Here we search 10 crystals of space group P-4m2 for an effective hole mass of 0.23 mₑ, allowing 0.02 mₑ either way. Every calculation is a PBE+D3(BJ) run in CP2K, made for one candidate before moving on. We begin with the band gap of each candidate, known from previous calculations and set out below.

```
candidate,band gap (eV)
Cd2TeSe,0.48
ZnHgI4,1.50
Cd6SeS5,0.93
AlBP2,0.67
InAlSb2,0.51
Al2SbP,0.63
AlBAs2,0.70
InAlN2,1.13
CaHgCl4,1.39
Al4As3P,1.41
```

In earlier results for crystals of space group P-4m2, those with a larger band gap have mostly had a larger effective hole mass, so we choose candidates with this in mind. Take AlBP2 first. Its calculated effective hole mass is 0.32 mₑ. Since the value is too high, we choose InAlSb2, with a smaller band gap of 0.51 eV, and obtain 0.08 mₑ. From a linear estimate, a band gap of about 0.61 eV should hit the target. Of the remaining crystals, Al2SbP is closest at 0.63 eV, and its result is 0.24 mₑ. The answer is Al2SbP, which gives 0.24 mₑ. This took three runs.